# PbTiO3 (P4mm): finding the biaxial strain in the (001) plane that gives the wanted minimum direct gap

Aim: find the biaxial strain in the (001) plane at which PbTiO3 (P4mm) has a minimum direct gap of 2.766 eV, within 0.040 eV. The runs use PW91 in FLEUR. These runs used structures relaxed previously with PBEsol. We can run at -1.6, -0.8, 0, +0.8 and +1.6 % and at no other settings.

A first calculation at −0.8 % comes out at 2.489 eV. As the value is too low and a single run gives no direction, the next run is at 0 %. It comes out at 2.236 eV. Drawing a straight line through the last two points puts the target near −1.68 %. We run the nearest available setting, −1.6 %, and get 2.742 eV. That is within the tolerance of the target, so the search stops here after three runs.